## Finding the strain along [111] under uniaxial stress at which Cs2SiF6 (Fm-3m) reaches a target uniaxial stress

For Cs2SiF6 (Fm-3m), the aim is to find the strain along [111] under uniaxial stress at which the uniaxial stress comes to 0.180 GPa, within 0.040 GPa, using PET-MAD-S 1.6 calculations in UPET. Only the settings -2, -1, +1 and +2 % were available for the runs.

Starting at +2 %, the calculation gives 0.439 GPa. It is known that more stretching needs more tensile stress. With the present value too high, the next run therefore uses -1 %, which yields -0.195 GPa. According to a linear estimate from the last two runs, the target lies near +0.8 %. The closest available setting, +1 %, gives 0.194 GPa. This is within the tolerance, so the search ends here.

For reference, every run discussed in this section is collected in the following table in chronological order.

```
strain (%),uniaxial stress (GPa)
2,0.439
-1,-0.195
1,0.194
```